The aim is to find the strain along [100] under uniaxial stress at which the band gap of SiO2 (C222_1) reaches 5.541 eV, to within 0.005 eV. Calculations with PBE+D2 in ABINIT are used for this. Structures come from an earlier relaxation with PBE. No settings other than -2.4, -1.2, 0, +1.2 and +2.4 % are available for calculation.

At 0 %, the first result is 5.510 eV. This lies below the target, and one point gives no direction. A second run at +1.2 % returns 5.479 eV. A straight line through the last two runs reaches the target at about −1.2 %. The nearest available setting is −1.2 %, which gives 5.530 eV. The direction is right, the step too small. A run further on, at −2.4 %, yields 5.555 eV. The search ends without a match. The target of 5.541 eV falls between the results for neighbouring settings −2.4 % and −1.2 %, yet both miss the tolerance. −1.2 % comes closest, with 5.530 eV, and linear interpolation puts the target near −1.7 %.